Among 14 crystals with the zinc-blende structure, which one has an effective electron mass of 0.37 mₑ, within 0.01 mₑ? r2SCAN calculations in the unnamed code are run for one candidate at a time. Earlier calculations give the minimum direct gap of each candidate:

```
candidate	minimum direct gap (eV)
GeC	3.75
ZnS	2.70
CuCl	0.97
AlN	4.84
MgSe	3.33
AlSb	2.03
CuI	1.67
AlP	3.91
BN	9.57
SiC	5.05
AlAs	2.63
ScN	2.83
BP	3.60
CdS	1.54
```

In earlier data on crystals with the zinc-blende structure, candidates whose minimum direct gap is larger mostly also have an effective electron mass that is larger. The next pick relies on this. CuCl is calculated first. It gives 0.27 mₑ. Too low, so the search moves to a larger minimum direct gap. AlSb has 2.03 eV and gives 0.31 mₑ. A straight line through the last two points meets the target near a minimum direct gap of 3.62 eV. Among those left, BP is nearest with 3.60 eV. Its result is 0.30 mₑ. BP goes against the rule of thumb. Its result is further from the target. The minimum direct gap alone does not decide. The search continues. To bring the result up, AlN was tried, having a larger minimum direct gap of 4.84 eV. It gives 0.37 mₑ. This crystal meets the target. Done.